The task was to find the strain along [0001] under uniaxial stress at which the volume per atom of MgZnO2 (P3m1) reached 12.26 Å³, within 0.01 Å³. This was answered with calculations using PET-OMat-S in UPET 0.3.1. Runs could be carried out only at -3, -2, -1 and 0 %.

The first run, at -2 %, gave 12.22 Å³. The result was too low, and it is known that stretching a crystal usually gives it more volume. The search therefore moved to 0 %, which gave 12.31 Å³.

The last two runs, joined by a straight line, pointed to about -1.1 %. The next run was therefore made at -1 %, the nearest available setting, and gave 12.26 Å³. With this result inside the tolerance, the search was complete after three runs.